Runs with PBEsol in VASP 6.6.1 are used to find the share of Ga replaced by Sn at which CaGa (Cmcm) reaches a lattice parameter c of 4.338 Å. A deviation of up to 0.005 Å is accepted. The settings available for runs are 0, 8.33, 12.5 and 25 %, and no others.

The first run, at 0 %, gives 4.383 Å. The first run at an extreme setting gave a value that was too high. This leaves settings on one side only. We therefore try 12.5 %. The result is 4.340 Å. This is within the tolerance of the target, 4.338 Å. The search ends here, after two runs.